This section records a search for the biaxial strain in the (0001) plane that brings the density of Pd6SiGe2 (P-6) to 10.189 g/cm³, with a tolerance of 0.008 g/cm³. All runs use r2SCAN in VASP 6.6.1. Calculations are available only at the following settings: -3.6, -2.4, -1.2 and 0 %.

The first setting tried is -1.2 %, and the value there is 10.130 g/cm³.
Because stretching a crystal usually lowers its density, a value that is too low points the search towards -3.6 %, where the result is 10.243 g/cm³.
A linear estimate from the last two runs puts the target at about -2.5 %. The closest setting available is -2.4 %, and it gives 10.187 g/cm³.
As this falls within the tolerance, the search is complete.

Below, the runs set out above are listed in full, in the order in which they were made.

```
strain (%)  density (g/cm³)
-1.2                 10.130
-3.6                 10.243
-2.4                 10.187
```